Here we want to know what share of S replaced by Se brings the volume per atom of CaS (rock salt) to 22.388 Å³, within a tolerance of 0.100 Å³. Each step is a calculation with PET-OMAD-S using UPET. Before you choose, check which settings are available. The calculations exist only for 0, 25, 50, 75 and 100 %.

Starting at 50 %, the result is 23.801 Å³. Too high so far. One run is not enough to tell the direction, so the next calculation is at 25 %, giving 23.061 Å³. Using a straight line through the two latest results, the estimate is about 2 %. The closest setting we can use is 0 %, and it yields 22.343 Å³. Here the result matches the target of 22.388 Å³ within the tolerance, and the search ends.